**Finding the biaxial strain in the (110) plane that gives VBi2AsO8 (I-4) a wanted density**

We want the density of VBi2AsO8 (I-4) to come to 6.993 g/cm³, within 0.010 g/cm³, by changing the biaxial strain in the (110) plane. Calculations with PBE in VASP show when it does. The choice is limited to -0.8, 0, +0.8 and +1.6 %, the only settings at which runs can be made.

The first run, at −0.8 %, gives 7.142 g/cm³.

The current value is too high. Since stretching a crystal usually lowers its density, we choose 0 %, and the result is 7.081 g/cm³.

From the last two runs, a linear estimate puts the target at about +1.15 %. At +0.8 %, the nearest available setting, the result is 7.018 g/cm³.

That step went the right way but not far enough, so we go on to +1.6 %. It gives 6.954 g/cm³.

The target of 6.993 g/cm³ lies between the results for +0.8 % and +1.6 %, yet both miss the tolerance. We therefore report +0.8 %, the closer one, with 7.018 g/cm³. Drawing a line between the two results, we would reach the target near +1.11 %.

All runs described so far are collected in the following table in the order of calculation.

| strain (%) | density (g/cm³) |
|---|---|
| −0.8 | 7.142 |
| 0 | 7.081 |
| 0.8 | 7.018 |
| 1.6 | 6.954 |